Finding the pressure at which InNi2Au2Pd2Ge (P3m1) has the volume per atom we want

Here is the question. At which pressure does the volume per atom of InNi2Au2Pd2Ge (P3m1) reach 14.956 Å³, within 0.030 Å³? We answer it with PBEsol calculations in VASP. There are runs at 0, 1.5, 3 and 6 GPa. Those are the only settings we can use.

At 6 GPa, the first run gives 14.709 Å³. The value came out too low. What we know is that pressure lowers the volume per atom. So 1.5 GPa is the sensible next step. It gives 15.107 Å³. A linear estimate from the last two points puts the target near 3.2 GPa. We run at 3 GPa, the closest available setting. That gives 14.966 Å³. That is close enough to the target. The search took three runs.

Below is the full list of runs. Each row is one run, in the order it was made.

```
pressure (GPa)  volume per atom (Å³)
6                             14.709
1.5                           15.107
3                             14.966
```